Which of 9 crystals with the zinc-blende structure has a maximum zone-centre phonon frequency without LO shift of 291.8 cm⁻¹, within 10.0 cm⁻¹? We calculate the maximum zone-centre phonon frequency without LO shift one candidate at a time with PBE+D3(BJ) in GPAW. Below, each candidate is given with its bulk modulus from prior calculations.

```
candidate  bulk modulus (GPa)
HgTe                    40.08
GaSb                    51.14
AlP                     88.61
InSb                    42.83
GaAs                    69.55
InAs                    55.10
GaN                    192.11
GaP                     86.08
ZnTe                    50.03
```

For crystals with the zinc-blende structure, a higher maximum zone-centre phonon frequency without LO shift has mostly been found together with a higher bulk modulus, and the selection relies on this. The first candidate is GaP, with a maximum zone-centre phonon frequency without LO shift of 366.6 cm⁻¹. The result exceeds the target. We turn to InAs, whose bulk modulus is lower at 55.10 GPa, and obtain 209.8 cm⁻¹. Drawing a straight line through the last two results suggests a bulk modulus near 71.30 GPa. The nearest remaining candidate is GaAs (69.55 GPa), giving 268.5 cm⁻¹. Within the candidate set, the search yields no hit. The expected bulk modulus of the wanted crystal, inferred from the results and the guiding rule, lies between 69.55 GPa and 86.08 GPa. No untried candidate falls in this range. The closest computed value is 268.5 cm⁻¹, for GaAs.